### Finding the share of Al replaced by Ga that gives AlAgS2 (P3m1) a chosen mean nearest-neighbour distance

The goal is the share of Al replaced by Ga at which AlAgS2 (P3m1) has a mean nearest-neighbour distance of 2.3980 Å, to within 0.0008 Å. Each run uses PET-OMAD-S in UPET 0.3.1. Only 0, 33.3, 66.7 and 100 % are open to calculation.

A first calculation at 100 % gives 2.4278 Å.

The value from the first run is too high. That run used an extreme setting, so every remaining setting lies on one side. We try 66.7 % next and get 2.4034 Å.

The step helped but fell short. Continuing to 33.3 % gives 2.3999 Å.

A straight line through the last two runs reaches the target near 15 %. The nearest available setting is 0 %, which gives 2.3978 Å.

This meets the target, 2.3980 Å, within the tolerance. The search took four runs.